Here the question is which of 10 crystals of space group R3m that contain phosphorus reaches a band gap of 1.43 eV, within 0.04 eV. The candidates are calculated with revPBE+D3(BJ) in CP2K, one at a time. For each candidate, the formation energy is known from earlier calculations:

| candidate | formation energy (eV/atom) |
|---|---|
| Al2AsP | −0.453 |
| Ga4InAs3P2 | −0.289 |
| Rb4ZnAsP | −0.335 |
| In2SbP | −0.043 |
| Al2SbP | −0.219 |
| AlB6P7 | −0.391 |
| K4ZnAsP | −0.383 |
| Cs4ZnAsP | −0.321 |
| SnPbSbP | 0.196 |
| SnPbAsP | 0.154 |

Since earlier results for crystals of space group R3m that contain phosphorus show that a higher formation energy mostly goes with a smaller band gap, we can use the formation energy to guide the choice.

1. The first candidate is In2SbP, with a band gap of 0.00 eV.
2. As the value falls short of the target, a crystal with a lower formation energy is chosen next. This is Al2AsP, at −0.453 eV/atom, and the result is 1.41 eV.

That is close enough to 1.43 eV, and the search ends with this crystal.